The aim is the pressure at which Ga3AsP2 (P3m1) has a volume per atom of 19.224 Å³, within 0.080 Å³. Runs with PBEsol in Quantum ESPRESSO are used to find it. Runs are available only at 0, 2, 4, 6 and 8 GPa.

At 0 GPa, the first result is 20.941 Å³.

It is known that pressure lowers the volume per atom. The value so far being too high, 4 GPa was chosen next and gave 20.007 Å³.

A linear estimate from the last two results puts the target near 7.4 GPa. The closest setting is 8 GPa, which gives 19.257 Å³.

This meets the target of 19.224 Å³ within the tolerance, and the search stops after three runs.

All runs are listed below in the order in which they were carried out.

```
pressure (GPa)  volume per atom (Å³)
0                             20.941
4                             20.007
8                             19.257
```